**Finding the share of Nb replaced by Ta that gives NbP (I4_1md) the shear modulus we want**

The question here is at which share of Nb replaced by Ta the shear modulus of NbP (I4_1md) reaches 109.15 GPa, within 0.80 GPa. We'll answer it with PET-OMAD-S calculations in UPET 0.3.1. The runs are limited to 0, 25, 50, 75 and 100 %, with nothing in between.

At 25 %, the result is 97.24 GPa.
That's too low, and from one run we can't tell which way to go, so we try 75 %. It gives 105.20 GPa.
From a straight line through the last two runs, the target should be around 100 %. We run at 100 %, the nearest available setting, and get 109.36 GPa.
This is close enough to 109.15 GPa, within the tolerance, so the search is done after three runs.

For reference, this is the full list of runs, kept in the order we ran them.

| share replaced (%) | shear modulus (GPa) |
|---|---|
| 25 | 97.24 |
| 75 | 105.20 |
| 100 | 109.36 |